Setting the strain normal to the plane of Sr2NbRuO6 (I4/m) by variation of biaxial strain in the (001) plane

Target: strain normal to the plane of Sr2NbRuO6 (I4/m) equal to -1.0 %, within 0.1 %. The biaxial strain in the (001) plane needed is found from PBEsol calculations in VASP. The available settings are limited to -1.6, -0.8, +0.8 and +1.6 %.

The first run is made at -1.6 %. Result: 1.2 %. Because a crystal that is stretched in a plane usually gets thinner across it, and the value obtained so far is too high, the search was moved to -0.8 %. This run gave 0.6 %.

By a straight line through the two latest results, the target lies at about +1.33 %. The run at +1.6 %, nearest to it, gives -1.0 %. The result lies within the tolerance of the target, so the search was ended after three runs.

The runs are summarised in the following table, in order of execution.

```
strain (%)  normal strain (%)
-1.6                      1.2
-0.8                      0.6
1.6                      -1.0
```